## The biaxial strain in the (0001) plane at which ZnBeTeSe (P3m1) reaches a given in-plane stress

Target: an in-plane stress of 1.36 GPa for ZnBeTeSe (P3m1), within 0.20 GPa. Variable: biaxial strain in the (0001) plane. Method: PBEsol in VASP 6.6.1. Runs can be made only at -1.5, -0.75, +0.75 and +1.5 %. Settings in between cannot be run.

The search begins at -0.75 %, with a result of -1.06 GPa. Because more stretching needs more tensile stress and the current value is too low, the next setting to try is +1.5 %. This yields 1.94 GPa.

A straight line through the last two runs reaches the target at about +1.07 %. The nearest available setting is +0.75 %. It gives 1.00 GPa. Neighbouring settings +0.75 % and +1.5 % bracket the target 1.36 GPa. Both results miss the tolerance. So no available setting works. The nearest result belongs to +0.75 %: 1.00 GPa. Interpolating linearly gives about +1.04 %.